### Selecting, from elemental crystals, a crystal of given elastic constant C44

Among 14 elemental crystals, one with an elastic constant C44 of 118 GPa within 9 GPa is sought. Candidates are calculated one after the other with rev-vdW-DF2 using VASP.

The following table lists the mean nearest-neighbour distance of the candidates, taken from earlier calculations.

```
candidate     mean nearest-neighbour distance (Å)
Ag (fcc)                                     2.90
Ag (bcc)                                     2.82
As (R-3m)                                    2.56
Cu (fcc)                                     2.55
Ti (fcc)                                     2.88
Fe (bcc)                                     2.43
Ru (fcc)                                     2.68
Mn (bcc)                                     2.40
Au (fcc)                                     2.91
Be (hcp)                                     2.21
Sn (diamond)                                 2.86
Ni (fcc)                                     2.47
W (bcc)                                      2.74
C (diamond)                                  1.55
```

Among elemental crystals, a larger mean nearest-neighbour distance has generally been found to accompany a lower elastic constant C44 in earlier results. The selection of candidates is guided accordingly.

Starting with Sn, the calculated elastic constant C44 is 26 GPa.

To raise the result, a candidate with a smaller mean nearest-neighbour distance is selected, namely As (2.56 Å). It yields 42 GPa.

The result is below the target, which points to a crystal with a smaller mean nearest-neighbour distance. For Fe, with a mean nearest-neighbour distance of 2.43 Å, the value obtained is 114 GPa.

As this value is within the tolerance of the target, the search is concluded, and this crystal is the one sought.